## A target Debye temperature among crystals that contain nitrogen

The goal is to find, among 13 crystals that contain nitrogen, one with a Debye temperature of 443.2 K to within 10.0 K. We compute the Debye temperature candidate by candidate, using SevenNet-0 in SevenNet.

What we have to start with is the mean atomic mass of each one:

| candidate | structure | mean atomic mass (u) |
|---|---|---|
| Zr2HfTi3N6 | P3m1 | 49.0 |
| In3AsPN | Imm2 | 77.4 |
| VMo2N3 | P-6m2 | 47.5 |
| Zr7VN8 | P-3m1 | 50.1 |
| Ti4CN3 | C2/m | 30.7 |
| GaIn7N8 | Pmm2 | 61.6 |
| TaNbN2 | P3m1 | 75.5 |
| ScAl2N3 | I-4m2 | 23.5 |
| YSc2N3 | Immm | 36.8 |
| Ti2MoN3 | P-3m1 | 39.0 |
| YInN2 | C2/m | 57.9 |
| TaZn2N3 | C2/m | 59.0 |
| Zr2Hf2TiAlN6 | C2 | 58.2 |

Because earlier results for crystals that contain nitrogen show a higher mean atomic mass mostly paired with a lower Debye temperature, the mean atomic mass guides which candidate to try. We start with TaZn2N3, whose Debye temperature comes out as 363.0 K. This undershoots. The search turns to Zr7VN8, whose mean atomic mass is lower at 50.1 u. The result is 528.8 K. From a straight line through the last two results, we'd want a mean atomic mass around 54.7 u. That points to YInN2 (57.9 u), with a result of 446.5 K. So this is the crystal we were looking for.